Selecting from films with (111) faces by ionisation energy

Among 13 films with (111) faces, the search looks for an ionisation energy of 5.1 eV, within 0.2 eV. Each candidate receives its own calculation with r2SCAN in VASP. Each candidate already has a calculated band gap from earlier work, listed here:

| candidate | crystal structure | film | band gap (eV) |
|---|---|---|---|
| SrF2(111) | fluorite | 9.9 Å | 7.2 |
| K2PtBr6(111) | Fm-3m | 6.1 Å | 1.8 |
| Mg2Ge(111) | antifluorite | 3.7 Å | 1.0 |
| Cs2TeCl6(111) | Fm-3m | 6.0 Å | 3.1 |
| Rb2SnCl6(111) | Fm-3m | 17.5 Å | 3.2 |
| Mg2Sn(111) | antifluorite | 15.6 Å | 0.5 |
| K2S(111) | antifluorite | 4.3 Å | 2.4 |
| Li2O(111) | antifluorite | 13.2 Å | 3.5 |
| CaCl2(111) | fluorite | 7.6 Å | 5.9 |
| Si3H(111) | – | 9 Å, H-capped, H at the surface | 1.3 |
| Cs2SnBr6(111) | Fm-3m | 6.2 Å | 2.3 |
| Cs2ZrI6(111) | Fm-3m | 20.0 Å | 2.2 |
| CdF2(111) | fluorite | 12.5 Å | 3.9 |

The search relies on a trend from earlier results for films with (111) faces: where the band gap is larger, the ionisation energy is mostly higher as well.

The first result, for CdF2(111), is 8.6 eV. The result exceeds the target. The search moves to a smaller band gap and takes Mg2Sn(111) (0.5 eV), which gives 3.4 eV. By a linear estimate, the target corresponds to a band gap of about 1.6 eV. Of the candidates left, K2PtBr6(111) with 1.8 eV comes closest and returns 6.6 eV. A straight line through the last two results puts the target at a band gap of about 1.2 eV. Among the remaining candidates, Si3H(111) comes nearest (1.3 eV) and gives 5.0 eV. This crystal meets the target of 5.1 eV, so no further candidate follows.